The task is to find, among 15 crystals that contain gallium, a crystal whose maximum zone-centre phonon frequency without LO shift is 510.58 cm⁻¹ to within 20.00 cm⁻¹. The maximum zone-centre phonon frequency without LO shift is computed with vdW-DF-cx in SIESTA, one crystal after another.

Previous calculations have already given the mean nearest-neighbour distance of all candidates, summarised below.

```
candidate,mean nearest-neighbour distance (Å)
GaCo (CsCl type),2.4808
GaSb (zinc blende),2.6763
GaInS2 (P-6m2),2.4618
GaInCu2O4 (P-3m1),1.9159
GaN (wurtzite),1.9622
Ga2Te2Se (R-3m),2.7664
GaCuO2 (R-3m),1.8971
GaIr (CsCl type),2.6378
GaSb (wurtzite),2.6764
Sc2GaInSe6 (R3),2.6260
GaP (wurtzite),2.3782
GaInSe2 (P-6m2),2.5725
LiGaTe2 (I4/mcm),2.8421
Cr3GaO (Pm-3m),2.0568
ScGaCu2O4 (P-3m1),1.9007
```

Earlier results for crystals that contain gallium show that those with a larger mean nearest-neighbour distance mostly have a lower maximum zone-centre phonon frequency without LO shift. We use this to decide which candidate to try next. The first candidate is Ga2Te2Se, and its maximum zone-centre phonon frequency without LO shift comes out as 179.36 cm⁻¹. The result is below target, so GaP, with a smaller mean nearest-neighbour distance of 2.3782 Å, is next. It gives 362.65 cm⁻¹. A straight line through the last two results puts the target at a mean nearest-neighbour distance of about 2.0649 Å. Of the crystals left, Cr3GaO comes nearest (2.0568 Å), and it gives 499.77 cm⁻¹. We have found the crystal we were looking for, after three runs.